Which biaxial strain in the (001) plane brings the mean nearest-neighbour distance of WMoS4 (Pm) to 2.414 Å, give or take 0.001 Å? Runs with PBE+D3(BJ) in GPAW 26.7.0 settle it. The available runs cover 0, +0.75, +1.5 and +2.25 % and nothing in between.

We start at 0 % and obtain 2.402 Å. So far the result is too low, and stretching a crystal usually moves its atoms apart. That points the search toward +0.75 %, where the value becomes 2.406 Å. A linear estimate based on the last two runs lands at about +2.25 %, so the next run uses +2.25 %, the nearest available setting. It gives 2.416 Å. The target lies between the results at +0.75 % and +2.25 %, so the next run goes to +1.5 %, between the two. It gives 2.411 Å. The search ends without a match. The target, 2.414 Å, falls between the results for +1.5 % and +2.25 %, two adjacent settings, yet both miss it by more than the tolerance. The nearest result is 2.416 Å, from +2.25 %. Drawing a straight line between the two results puts the target at roughly +1.95 %.